# Finding a crystal with a chosen effective hole mass among crystals of four elements

Question: which of 14 crystals of four elements reaches an effective hole mass of 0.46 mₑ, within 0.07 mₑ? I answer it one calculation at a time, with PBEsol in VASP 6.6.1. I start from the band gaps calculated earlier for each candidate.

```json
[
  {"candidate": "Al4Ga2Sb3As3", "structure": "Pm", "band gap (eV)": 0.39},
  {"candidate": "BaTi2PbO6", "structure": "I4mm", "band gap (eV)": 1.91},
  {"candidate": "Li2CdGeO4", "structure": "C2/m", "band gap (eV)": 1.98},
  {"candidate": "Al2Ga3As2P3", "structure": "Imm2", "band gap (eV)": 1.34},
  {"candidate": "La2TaNbO8", "structure": "P2", "band gap (eV)": 3.48},
  {"candidate": "LaYSc2O6", "structure": "R32", "band gap (eV)": 3.91},
  {"candidate": "AlGa2AsP2", "structure": "Cm", "band gap (eV)": 1.35},
  {"candidate": "AlGa4As2P3", "structure": "Cm", "band gap (eV)": 1.31},
  {"candidate": "Cs2Pb2I3Br3", "structure": "Pmm2", "band gap (eV)": 1.36},
  {"candidate": "Mg6SbPN2", "structure": "P4/mmm", "band gap (eV)": 1.16},
  {"candidate": "Al2GaIn2Sb5", "structure": "Imm2", "band gap (eV)": 0.31},
  {"candidate": "Sr2NbBiO6", "structure": "I4/m", "band gap (eV)": 2.11},
  {"candidate": "Y3AlGa2N6", "structure": "Cm", "band gap (eV)": 1.58},
  {"candidate": "HfTlCu3Se4", "structure": "P-43m", "band gap (eV)": 1.62}
]
```

For crystals of four elements, I know from earlier results that the effective hole mass is mostly larger when the band gap is larger. I pick candidates accordingly.

I start with Al2GaIn2Sb5. Its effective hole mass comes out at 0.06 mₑ. Below target. The next choice is Mg6SbPN2, with a larger band gap of 1.16 eV, giving 0.23 mₑ. A straight line through the last two results puts the target at a band gap of about 2.31 eV. Of those left, Sr2NbBiO6 comes nearest, at 2.11 eV. It gives 0.43 mₑ. So this is the one, and I stop here.